Density of Al8Cu4AgIr3 (Cm) as a function of biaxial strain in the (100) plane

Here the density of Al8Cu4AgIr3 (Cm) should come out at 8.06 g/cm³, within 0.01 g/cm³. The unknown is the biaxial strain in the (100) plane. We search for it with PET-OMAD-S runs in UPET 0.3.1. Bear in mind that the runs are limited to -1, -0.5, 0, +0.5 and +1 %.

The first run is at −1 %. It gives 8.25 g/cm³. The result so far is too high. Physics gives a guide here: stretching a crystal usually lowers its density. Following it, we choose 0 % and obtain 8.16 g/cm³. Fit a straight line to the last two points. It meets the target at about +1.11 %. So the next run is at +1 %, the nearest setting, and gives 8.06 g/cm³. The target is met, so the search finishes.

The table below lists every run described above, in the order in which they were made.

| strain (%) | density (g/cm³) |
|---|---|
| −1 | 8.25 |
| 0 | 8.16 |
| 1 | 8.06 |